The task is to find which of 13 crystals of space group R-3c has a volume per atom of 10.860 Å³, within 0.500 Å³. The volume per atom is calculated for one candidate at a time with MACE-MPA-0+D3(BJ) in MACE 0.3.16.

The candidates and their known mean atomic mass are listed below.

\begin{tabular}{lr}
\hline
candidate & mean atomic mass (u) \\
\hline
NaNO3 & 17.0 \\
NaPO3 & 20.4 \\
MgGeO3 & 29.0 \\
In2O3 & 55.5 \\
TeO3 & 43.9 \\
MgCO3 & 16.9 \\
Rb6Br4O & 77.1 \\
LiBiO3 & 52.8 \\
LaAlSe3 & 80.6 \\
ZnCO3 & 25.1 \\
KBiO3 & 59.2 \\
ZnSe3C & 62.9 \\
Rh2O3 & 50.8 \\
\hline
\end{tabular}

The selection relies on a trend seen in earlier results for crystals of space group R-3c: a higher mean atomic mass mostly accompanies a larger volume per atom.

The search begins with KBiO3, which gives 15.296 Å³.

This is above the target, so a crystal with a lower mean atomic mass is taken next: TeO3, with a mean atomic mass of 43.9 u. It gives 11.806 Å³.

The result is too high. The next candidate therefore has a lower mean atomic mass: MgGeO3, at 29.0 u, which gives 11.021 Å³.

This meets the target within the tolerance, and the crystal sought is thus identified.